## Exercise: tuning the lattice parameter c of Sr2Cl2O (Cmmm) through the pressure

Exercise: find the pressure for which the lattice parameter c of Sr2Cl2O (Cmmm) equals 3.463 Å to within 0.005 Å. We use r2SCAN, as implemented in VASP. Runs are possible only at the settings 0, 1.5, 3 and 6 GPa.

At 1.5 GPa, the calculation gives 3.446 Å. Physics helps here: pressure usually shortens the lattice parameters. The current value is too low. So we move to 0 GPa. Its result is 3.473 Å. The settings 0 GPa and 1.5 GPa are neighbours. The target 3.463 Å lies between their results. Neither result is within the tolerance, however. The closer of the two is 0 GPa, with 3.473 Å. A straight line between the two results reaches the target at about 0.6 GPa.